At what share of As replaced by Bi does the Young's modulus of Cd2Ge2As3P (C2) reach 69.98 GPa, within 2.00 GPa? Calculations with PET-OMat-S in UPET answer this. Only a limited set of settings is available. It consists of 0, 33.3, 66.7 and 100 %.

We start at 33.3 %. The result is 57.69 GPa.

The result is too low. One run says nothing about direction. So 66.7 % is tried. The result is 43.60 GPa.

By a straight line through the last two points, the target lies at about 4 %. The run at 0 %, the nearest setting, gives 70.96 GPa.

That is close enough to 69.98 GPa. The search stops after three runs.

The table below lists every run described above, in the order in which it was made.

```
share replaced (%)  Young's modulus (GPa)
33.3                                57.69
66.7                                43.60
0                                   70.96
```